Here's the question. At what biaxial strain in the (001) plane does the mean nearest-neighbour distance of Ag3Pt (Cu3Au type) reach 2.852 Å, within 0.001 Å? We answer it with r2SCAN calculations in VASP 6.6.1. We can't pick any setting we like. We can run at 0, +0.75, +1.5 and +2.25 %, and only there.

The first run is at +0.75 %, and it gives 2.861 Å. The value is too high. To see which way it moves, we need a second run. At +1.5 % it's 2.856 Å.

The straight line through the last two results reaches the target near +2.10 %. So next is +2.25 %, the closest we have. That gives 2.852 Å. Close enough to 2.852 Å. We can stop.